The question now is at which biaxial strain in the (0001) plane the volume per atom of Al4C3 (R-3m) reaches 12.130 Å³, to within 0.050 Å³. I answer it with CHGNet 0.3.0 calculations in the chgnet package. The runs I have available cover -3, -1.5, 0, +1.5 and +3 % and nothing in between.

Starting at 0 %, I find 11.655 Å³. Since the value is too low and stretching a crystal usually gives it more volume, I shift to +3 %. The result there is 12.130 Å³. That meets the target 12.130 Å³ within the tolerance, and I stop.